# On the biaxial strain in the (0001) plane required for a given strain normal to the plane in MgGeN2 (R3m)

This page records a search for the biaxial strain in the (0001) plane that brings the strain normal to the plane of MgGeN2 (R3m) to 0.6 % (tolerance 0.1 %), using PBEsol as implemented in VASP. Results can be obtained at -1.6, -0.8, +0.8 and +1.6 %, but not at intermediate or further settings.

The value obtained at +1.6 %, the starting point, is −0.6 %. So far the value is too low. It is known that a crystal that is stretched in a plane usually gets thinner across it. The search therefore continues with +0.8 %, and the result is −0.3 %. According to a straight line through the last two values, the target should be met at roughly −1.60 %. The run at −1.6 %, the nearest setting available, gives 0.6 %. The tolerance is satisfied with this run, which concludes the search after three runs.

The complete set of runs, in the order in which they were made, is given in the following table.

| strain (%) | normal strain (%) |
|---|---|
| 1.6 | −0.6 |
| 0.8 | −0.3 |
| −1.6 | 0.6 |